## Searching films that contain cadmium for a given ionisation energy

Here's a search through 11 films that contain cadmium for an ionisation energy of 5.0 eV (tolerance 0.1 eV). Each ionisation energy is a PBE calculation in VASP 6.6.1, done one candidate at a time. The table below lists the band gap of each candidate, as known from earlier calculations.

<table>
<tr><th>candidate</th><th>crystal structure</th><th>film</th><th>band gap (eV)</th></tr>
<tr><td>Cd4HgS5(11-20)</td><td>R3m</td><td>6.3 Å</td><td>1.5</td></tr>
<tr><td>Cs2CdCl4(100)</td><td>I4/mmm</td><td>13.4 Å</td><td>2.9</td></tr>
<tr><td>MgZnCdTe3(11-20)</td><td>P3m1</td><td>6.8 Å</td><td>1.8</td></tr>
<tr><td>Cd4HgTe5(100)</td><td>Imm2</td><td>7.0 Å</td><td>1.3</td></tr>
<tr><td>Zn4CdS5(100)</td><td>I-4m2</td><td>3.9 Å</td><td>2.4</td></tr>
<tr><td>MgCdS2(001)</td><td>–</td><td>10 Å, Cd at the surface</td><td>0.4</td></tr>
<tr><td>Cd2HgTe3(100)</td><td>I-4m2</td><td>7.1 Å</td><td>1.1</td></tr>
<tr><td>CdPbTe2(100)</td><td>Pmn2_1</td><td>9.1 Å</td><td>0.8</td></tr>
<tr><td>Zn3CdSe2S2(11-20)</td><td>P3m1</td><td>8.0 Å</td><td>1.9</td></tr>
<tr><td>ZnCdTe2(11-20)</td><td>R3m</td><td>4.5 Å</td><td>2.1</td></tr>
<tr><td>MgCdTe2(11-20)</td><td>R3m</td><td>4.6 Å</td><td>2.4</td></tr>
</table>

The earlier results for films that contain cadmium point to a trend: a larger band gap mostly goes along with a higher ionisation energy. That's what guides the choice here. I started with ZnCdTe2(11-20), which gives 5.4 eV. Too high. Moving to a smaller band gap, the next candidate is Cd4HgTe5(100) (1.3 eV), which gives 5.2 eV. From the last two results, a linear estimate gives a band gap of about 0.5 eV. Of the remaining crystals, MgCdS2(001) is nearest with 0.4 eV. Its result is 4.8 eV. Drawing a straight line through the previous two points, the target should be near a band gap of 0.9 eV. The nearest remaining candidate is CdPbTe2(100), at 0.8 eV, which gives 5.1 eV. This crystal fits 5.0 eV, which means the search is over after four runs.